# Target band gap for Ta2O5 (Pmmn), varying the biaxial strain in the (100) plane

Goal: find the biaxial strain in the (100) plane at which the band gap of Ta2O5 (Pmmn) reaches 2.03 eV, within 0.01 eV. Calculations with PBE in SIESTA answer this. Geometries come from an earlier relaxation with PBEsol. The settings open to us are limited to -2, -1, 0, +1 and +2 %.

Run one is at −1 % and gives 2.05 eV. That is too high, and one run does not show which way to go, so a second run is made at 0 %. It gives 2.07 eV. Following a straight line through the last two runs, about −2.0 % should hit the target. At −2 %, the nearest setting available, the result is 2.03 eV. The search ends with this run, as the result lies within the tolerance.